# The biaxial strain in the (110) plane that gives WC (rock salt) a chosen volume per atom

This entry records a search for the biaxial strain in the (110) plane at which WC (rock salt) attains a volume per atom of 10.140 Å³ to within 0.009 Å³, using PBEsol in the unnamed code. For this question the available runs cover -1.5, -1, -0.5 and 0 % only.

The opening run is made at 0 % and comes out at 10.255 Å³.

The value so far is too high, and since stretching a crystal usually gives it more volume, the next setting to try is -0.5 %, which gives 10.201 Å³.

Taking a straight line through the previous two runs, the target falls at about -1.06 %, and the closest setting that can be used, -1 %, produces 10.141 Å³.

The value is close enough to the target of 10.140 Å³, which ends the search after three runs.

The runs described above are listed in the table below in the order in which they were made.

```
strain (%),volume per atom (Å³)
0,10.255
-0.5,10.201
-1,10.141
```